Picking a crystal by its ionisation energy from films with (100) faces

Our task is to find, among 11 films with (100) faces, a crystal whose ionisation energy is 4.77 eV, within 0.04 eV. We use PBE in CP2K and calculate one candidate after another. Keep in mind that the structures were first relaxed with PBEsol, and only then were the values calculated with another method. Earlier calculations give us the band gap of every candidate, listed here:

```
candidate        crystal structure             film  band gap (eV)
AlIn2Sb2As(100)               Imm2            4.4 Å          1.284
TiO2(100)                   P2_1/c            9.4 Å          2.328
Al2Ga3Sb4P(100)               Imm2            4.2 Å          0.572
Al2In3P5(100)                I-4m2            6.1 Å          0.388
SiGe(100)                    I-4m2  3.9 Å, H-capped          2.093
KLaTi2O6(100)                I-42m            5.5 Å          3.091
SiGe3Sn2(100)                 Imm2  8.3 Å, H-capped          0.487
SiGeSn(100)                   Ima2  8.2 Å, H-capped          0.958
VSbTe4(100)                 Pmn2_1            3.6 Å          0.608
YSc4N5(100)                   C2/m           18.6 Å          0.260
Pb5TeSe4(100)                 C2/m           18.9 Å          0.524
```

For films with (100) faces, a larger band gap mostly goes with a higher ionisation energy, as earlier results show. That helps us decide which candidate to try.

We start with KLaTi2O6(100). Its ionisation energy comes out as 4.98 eV.

The value is above the target. We move to a smaller band gap and pick TiO2(100), with 2.328 eV, which gives 7.60 eV.

The result for TiO2(100) moved away from the target, against the rule of thumb. So the band gap does not decide everything here, and we carry on with the search. To bring the value down, we go to a crystal with a smaller band gap: YSc4N5(100), at 0.260 eV. This gives 3.84 eV.

The linear estimate from the last two results is a band gap of about 0.771 eV. Among those left, VSbTe4(100) is nearest at 0.608 eV, and its result is 4.93 eV.

A straight line through the last two results puts the target at a band gap of about 0.557 eV. Of the crystals left, Al2Ga3Sb4P(100) comes nearest, with 0.572 eV, and it gives 4.76 eV.

This crystal matches the target of 4.77 eV, so we are done after five runs.